# Crystals of two elements: locating a target density

Exercise: which of 13 crystals of two elements has a density of 6.73 g/cm³, within 0.20 g/cm³? The density is calculated one candidate at a time with revPBE+D3(BJ) in VASP.

The candidates and their known mean atomic masses:

| candidate | structure | mean atomic mass (u) |
|---|---|---|
| CaNi2 | cubic Laves | 52.5 |
| BN | wurtzite | 12.4 |
| FeNi3 | Cu3Au type | 58.0 |
| TaC | rock salt | 96.5 |
| BN | zinc blende | 12.4 |
| GaN | zinc blende | 41.9 |
| SnSe2 | CdI2 type | 92.2 |
| GaF | zinc blende | 44.4 |
| MnO | rock salt | 35.5 |
| SnSe | Pnma | 98.8 |
| LaTe | rock salt | 133.3 |
| La2O3 | P-3m1 | 65.2 |
| YSb | rock salt | 105.3 |

In earlier results for crystals of two elements, crystals with a higher mean atomic mass mostly have a higher density. This rule, which applies to crystals of two elements, directs the search.

The first candidate is GaF. Its density comes out as 3.00 g/cm³.

The result is below target, so a higher mean atomic mass is called for. SnSe2 has 92.2 u and comes out at 6.18 g/cm³.

A straight line through the last two results puts the target at a mean atomic mass of about 100.5 u. Of the remaining candidates, SnSe comes nearest (98.8 u). It gives 6.40 g/cm³.

The result falls short of the target. We therefore choose YSb, whose mean atomic mass is higher (105.3 u), and obtain 6.17 g/cm³.

The result for YSb moved away from the target, against the rule of thumb. The mean atomic mass is therefore not the only factor. The search continues. Since the value falls short of the target, the next candidate should have a higher mean atomic mass. I chose LaTe (133.3 u) and obtained 6.85 g/cm³.

The search therefore ends with this crystal.